We look for the pressure at which the lattice parameter a of InTe (rock salt) equals 6.102 Å, allowing a tolerance of 0.010 Å. The answer comes from calculations with PBE in VASP 6.6.1. For this question, results exist at 0, 1.5, 3, 4.5 and 6 GPa only.

The first run, at 0 GPa, gives 6.287 Å. The value so far is too high. Since pressure usually shortens the lattice parameters, the next setting to try is 1.5 GPa, which gives 6.214 Å. A linear estimate from the last two results puts the target near 3.8 GPa. We run the closest available setting, 4.5 GPa, and obtain 6.101 Å. This meets the target within the tolerance, and the search stops after three runs.

The table below lists every run described above, in the order in which it was carried out.

| pressure (GPa) | a (Å) |
|---|---|
| 0 | 6.287 |
| 1.5 | 6.214 |
| 4.5 | 6.101 |